The search looks for the pressure that brings the band gap of Ga2TeS2 (I4_1md) to 2.66 eV within 0.02 eV, using HSE06@PBE calculations in GPAW 26.7.0. All calculations use structures relaxed earlier with PBEsol. Each run must use one of the following settings: 0, 1, 2 and 4 GPa.

Starting at 0 GPa, the result is 2.88 eV.

The first run was made at an end of the range, and its value exceeds the target. This leaves settings on one side only, and 2 GPa, run next, gives 2.67 eV.

This meets the target 2.66 eV within the tolerance. The search ends here, after two runs.